**Volume per atom of ZrSi2O6 (C222) as a function of biaxial strain in the (001) plane**

The task: find the biaxial strain in the (001) plane at which the volume per atom of ZrSi2O6 (C222) comes to 16.56 Å³, within 0.03 Å³. The runs use LDA in CP2K 2026.2. Only a limited set of settings is available. It consists of -2.4, -1.2, 0, +1.2 and +2.4 %.

Run one is at 0 %. It yields 16.69 Å³. Our value is too high. Because stretching a crystal usually gives it more volume, the search moves toward -1.2 %. That run gives 16.55 Å³.

Close enough. The target of 16.56 Å³ is reached, and the search ends after two runs. An interpolation between runs suggests exactly 16.56 Å³ at roughly -1.11 %.